This search sought the strain along [11-20] under uniaxial stress giving PtSn (NiAs type) a transverse strain of -0.75 %, within 0.08 %. All runs used PBE with the unnamed plane-wave code. Runs were possible only at -2, -1, +1 and +2 %.

The first run, at -1 %, gave 0.45 %. It is known that a crystal that is stretched in one direction usually shrinks across it. Because the current value was too high, +1 % was chosen next. It gave -0.41 %. The last two results, joined by a straight line, pointed to about +1.8 %. The nearest setting was +2 %, which gave -0.78 %. That met the target of -0.75 % within the tolerance, which closed the search.